The goal is a basal-plane Drude plasma energy of 2.12 eV, to within 0.10 eV, among 14 crystals that contain vanadium. Candidates are calculated one after another with PBE in VASP. Earlier calculations give the following volumes per atom for the candidates.

| candidate | volume per atom (Å³) |
|---|---|
| Nb2VCN2 (I4mm) | 10.405 |
| VB2 (P6/mmm) | 7.849 |
| VWPC (R3m) | 12.197 |
| HfVMoC2 (R3m) | 12.155 |
| Hf2VCN2 (P3m1) | 10.983 |
| HfVGe2 (R-3m) | 17.927 |
| VW2N3 (R32) | 9.816 |
| VMoC (P3m1) | 11.769 |
| TaVMoC2 (R3m) | 11.570 |
| Ta2VN3 (P-62m) | 10.987 |
| TiVC (R3m) | 12.094 |
| VSe (NiAs type) | 17.799 |
| VWCO (R3m) | 10.642 |
| TaVN (P3m1) | 12.183 |

In earlier results for crystals that contain vanadium, volumes per atom and basal-plane Drude plasma energies mostly move in opposite directions: a larger volume per atom, a lower basal-plane Drude plasma energy. The selection follows this trend.

1. The first candidate is VW2N3, with a basal-plane Drude plasma energy of 5.89 eV.
2. Above the target. Next is VSe, whose volume per atom is larger at 17.799 Å³, with a result of 2.12 eV.

This crystal matches the target value 2.12 eV, so the search stops after two runs.